Search over share of Ti replaced by Hf for a target band gap in TiO2 (P4_2/mnm)

The target is a band gap of 2.6 eV for TiO2 (P4_2/mnm), with a tolerance of 0.1 eV. We vary the share of Ti replaced by Hf and compute each setting with LDA in FLEUR MaX-R8.1. The crystal structures stem from an earlier relaxation with PBEsol. We restrict the calculations to the settings 0, 25, 50, 75 and 100 %, since the setup admits no others.

We begin with a run at 100 %. It gives 3.8 eV.

With the first setting at the edge of the range and its value too high, the search has only one direction to go. It proceeds to 75 %, which gives 2.6 eV. The value falls within the tolerance. We stop the search.